The task is to find the strain along [111] under uniaxial stress at which Mg3ZnO4 (Pm-3m) has a band gap of 2.848 eV, to within 0.008 eV, using calculations with LDA+U in Quantum ESPRESSO. The set of possible settings is fixed: runs can be made at -1.2, 0, +1.2 and +2.4 %, but not at any other value.

A first run at +1.2 % gives a value of 2.756 eV.

The result falls short of the target. To find out which way to move, we need a second run, at 0 %, and this one gives 2.807 eV.

The linear estimate based on the last two runs is about -1.0 %. Since -1.2 % is the nearest setting we have, we run there and find 2.849 eV.

The result is within the accepted tolerance, so we can stop.